**Searching point defects in crystals that contain tellurium for a target change in volume per atom**

Calculations with Quantum ESPRESSO at the PBE+D3(BJ) level are applied to 14 point defects in crystals that contain tellurium, one at a time, to find a crystal whose change in volume per atom is −2.9 % within 0.2 %.

Earlier calculations provide the distance to the site's neighbours for every candidate, as summarised below.

```
candidate    crystal structure                                                               defect  mean distance to neighbours (Å)
BiSb5Te6                  P3m1                                                             6.67% Ge                            2.777
Sb2TeSe2                  R-3m                                           Pb-doped, cell of 35 atoms                            3.100
TeSe                    P3_221  I-doped, +1.6% biaxial strain in the (0001) plane, cell of 24 atoms                            3.047
Ga2In2TeSe3               P3m1                                                              16.7% P                            2.533
GaInTeSe                   R3m                                                               25% Br                            2.789
BiSb3Te5S                  R3m                                           As-doped, cell of 40 atoms                            2.781
Cd6TeS5                   P3m1                                                             16.7% Li                            2.459
Cd4TeSe3                    Cm                                                               25% Sb                            2.813
Sb2Te2S                     P1                                           Bi-doped, cell of 30 atoms                            2.783
BiSbTe3                   R-3m                                                              16.7% P                            2.735
Hg3TeS2                     C2                                           Br-doped, cell of 24 atoms                            2.823
Bi2Te2Se                  R-3m                       25% Sb, −1% biaxial strain in the (0001) plane                            3.121
Ga4TeSe2S                 P3m1                                                              12.5% P                            2.336
BiSb3Te3Se3                R3m                                           As-doped, cell of 30 atoms                            2.788
```

The choice of candidates was guided by earlier results for point defects in crystals that contain tellurium, in which a larger distance to the site's neighbours is mostly accompanied by a larger change in volume per atom.

The first calculation, for Cd6TeS5 with 16.7% Li, returns −3.2 %. Because the last value is too low, Ga2In2TeSe3 with 16.7% P is chosen next for its larger distance to the site's neighbours of 2.533 Å, yielding −3.0 %. This crystal is therefore the one that was sought, and the search ended there.